Calculations with PBE in GPAW are used to find the share of N replaced by P at which YAl3N4 (Cm) has a volume per atom of 16.8 Å³, to within 0.5 Å³. Calculations are available for 0, 25, 50, 75 and 100 % only.

Starting at 100 %, a value of 23.3 Å³ is obtained.
Since the value at the extreme setting was already too high, the search is limited to the settings on one side. 75 % is tried next and gives 19.9 Å³.
A straight line through the last two runs reaches the target at about 52 %. The nearest available setting, 50 %, gives 16.7 Å³.
With this, the tolerance is satisfied. In total, three runs were made.